**Finding the biaxial strain in the (001) plane that gives TiCrCN (Cm) a chosen volume per atom**

This example asks at which biaxial strain in the (001) plane the volume per atom of TiCrCN (Cm) equals 9.280 Å³, to within 0.030 Å³. We answer it by calculations in Quantum ESPRESSO 7.5 with PBEsol. Calculations are available only at the following settings: -2.4, -1.2, 0, +1.2 and +2.4 %.

Our starting point is 0 %, which gives 8.967 Å³. The value so far is too low. Since stretching a crystal usually gives it more volume, the next setting should lie on the side this indicates, so we try +2.4 %. It gives 9.275 Å³. The search therefore ends after two runs, since the result is within the tolerance.